At which thickness of a film with (11-20) faces the ionisation energy of AlGaSbAs (R3m) comes to 4.91 eV, within 0.01 eV, is settled here by calculations with PBE in GPAW. Only the settings 4.2, 6.3, 8.4 and 10.6 Å were available for the runs.

Starting at 10.6 Å, the calculation gives 4.85 eV. Because the opening run already used the outermost setting and came out too low, the search could move in one direction only. The next run used 6.3 Å, with the result 4.94 eV.

Since the results at 6.3 Å and 10.6 Å bracket the target, 8.4 Å is tried next and gives 4.91 eV. With this value inside the tolerance, the search is complete after three runs.